**A target minimum direct gap among crystals that contain gallium**

The question is which of 11 crystals that contain gallium has a minimum direct gap of 4.008 eV, within 0.200 eV. We calculate the minimum direct gap one candidate at a time, with mBJ in VASP. The structures used here were not relaxed with the same method. They had been relaxed earlier with PBEsol. The following table shows the mean atomic mass, which is known for every candidate.

| candidate | mean atomic mass (u) |
|---|---|
| AlGa4N5 (I-4) | 37.6 |
| AlGaIn2Se6 (P1) | 80.0 |
| Ga2SnO4 (Ama2) | 46.0 |
| Sc3GaInN5 (Cm) | 38.9 |
| Ga4SbAs2P (P-42m) | 72.7 |
| Ga2O3 (R-3) | 37.5 |
| Al2Ga2Bi2Se9 (Pbam) | 88.1 |
| Al3Ga4As7 (P1) | 63.2 |
| GaIn3Sb3As (Cm) | 106.8 |
| GaIn3O6 (Pm) | 51.0 |
| Na2GaH4ClO4 (P4/nmm) | 18.3 |

For crystals that contain gallium, earlier results suggest that where the mean atomic mass is higher, the minimum direct gap is mostly smaller. That points us toward the next candidate.

1. First we calculate Al2Ga2Bi2Se9 and obtain 1.101 eV.
2. The value falls short, so we go to GaIn3O6, whose mean atomic mass of 51.0 u is lower. We obtain 3.097 eV.
3. A straight line through the last two results puts the target at a mean atomic mass of about 34.1 u. Of the remaining candidates, Ga2O3 comes nearest (37.5 u), and it gives 5.093 eV.
4. The straight line through the two most recent results meets the target at a mean atomic mass near 44.8 u. So Ga2SnO4 is next, at 46.0 u, and it gives 4.081 eV.

That matches the target of 4.008 eV, so this crystal is the one sought.